### Finding the biaxial strain in the (100) plane that gives CoNiCu (I4mm) a target strain normal to the plane

The aim of this search is to find the biaxial strain in the (100) plane at which the strain normal to the plane of CoNiCu (I4mm) reaches -0.610 %, within 0.100 %. Each run is a PET-OMat-S calculation in UPET. Runs are available only at the following settings: -2, -1, +1 and +2 %.

The first run, at -2 %, gives 1.662 %. A result that is too high can be corrected with a known relation, namely that a crystal that is stretched in a plane usually gets thinner across it. Following it, the search continues at +1 %, which gives -0.675 %. This result is within the tolerance, so the search ends here.